To find the pressure that gives ZnPbSe2 (P3m1) a density of 5.96 g/cm³ (within 0.03 g/cm³), I ran VASP with PBE at several settings. Keep in mind that the settings are limited to 0, 1, 2 and 4 GPa.

I started at 2 GPa. That gave 6.12 g/cm³. The value so far is too high. We know that pressure raises the density. So I tried 1 GPa next. It gives 5.97 g/cm³. This lies within the tolerance of the target. The search took two runs.